Calculations with PBE in ABINIT were used to find the biaxial strain in the (110) plane giving Te (Pm-3m) an in-plane stress of -0.5 GPa, within 0.1 GPa. No runs were possible between or beyond the listed settings, which were -1.5, -0.75, +0.75 and +1.5 %.

A first run at -1.5 % gave -1.1 GPa.

The result up to this point was too low, and more stretching needs more tensile stress. The search therefore went on with +0.75 %, which gave 0.5 GPa.

A linear estimate from the last two runs put the target at about -0.66 %. The run was made at -0.75 %, the nearest available, and gave -0.5 GPa.

With this the target was reached within the tolerance. The search took three runs in total.